Which pressure gives Ba2SnPbO6 (P4/mmm) a density of 7.920 g/cm³, within 0.030 g/cm³, is determined here by calculations with r2SCAN in VASP. Runs could be performed at 0, 4, 8 and 12 GPa and at no other settings.

To begin with, a run at 0 GPa gives 7.711 g/cm³. Here the value was too low, and pressure raises the density. The next setting chosen on that basis was 4 GPa, giving 7.927 g/cm³. Since this is within the tolerance of the target value, the search was complete after two runs.